## Tuning the effective electron mass of Sb2SeSI2 (single layer) by biaxial strain in its plane

The goal is an effective electron mass of 0.466 mₑ for Sb2SeSI2 (single layer), within 0.006 mₑ. The setting varied is the biaxial strain in its plane. Calculations use r2SCAN+D3(BJ) in VASP 6.6.1. Structure relaxation was done in a separate step with PBE+D3(BJ). Runs are possible only at the following settings: -3, 0, +1.5 and +3 %.

Run one uses 0 %. It yields 0.537 mₑ. The result lies above the target. The direction of change is not yet known. The next run, at -3 %, gives 0.566 mₑ.

The last step increased the distance to the target. The next setting, +3 %, lies on the other side. The calculation gives 0.446 mₑ. Fitting a straight line to the last two runs gives an estimate of +2.0 %. The run is made at +1.5 %, the nearest available setting. The result is 0.465 mₑ. The target of 0.466 mₑ is reached within the tolerance. The search stops after four runs.

The table that follows gives all runs in the sequence in which they were carried out.

| strain (%) | electron mass (mₑ) |
|---|---|
| 0 | 0.537 |
| -3 | 0.566 |
| 3 | 0.446 |
| 1.5 | 0.465 |